The aim was to find the biaxial strain in the (010) plane at which the volume per atom of AlB2N3 (Cmc2_1) reached 7.515 Å³, within 0.020 Å³. Calculations with PBE in VASP were used to answer this. Calculations could be carried out only at -1.6, -0.8, 0, +0.8 and +1.6 %.

Starting at 0 %, the calculated value was 7.329 Å³.

The current value was too low, and stretching a crystal usually gives it more volume. Accordingly, +0.8 % was chosen as the next setting. Its run gave 7.419 Å³.

A straight line through the last two runs reached the target at about +1.65 %. The nearest setting available was +1.6 %, which gave 7.509 Å³.

This met the tolerance, and no further runs were needed. In total, three runs were made.